Exercise: at which biaxial strain in the (110) plane does the extinction coefficient at 589 nm of CdGeP2 (I-42d) reach 1.68, within 0.01? We answer this with PBEsol calculations in GPAW 26.7.0. Consider only 0, +0.8, +1.6 and +2.4 %, since runs at any other setting are not possible here.

The first run, at +2.4 %, gives 1.82. The first value is too high, and it was obtained at an end of the range. Only one direction is left. Setting +1.6 % gives 1.75.

A straight line through the last two runs reaches the target at about +0.80 %. The nearest available setting is +0.8 %, which gives 1.68. The tolerance is satisfied, and the search is complete.

The complete sequence of runs is summarized below.

```
strain (%)	extinction coefficient at 589 nm
2.4	1.82
1.6	1.75
0.8	1.68
```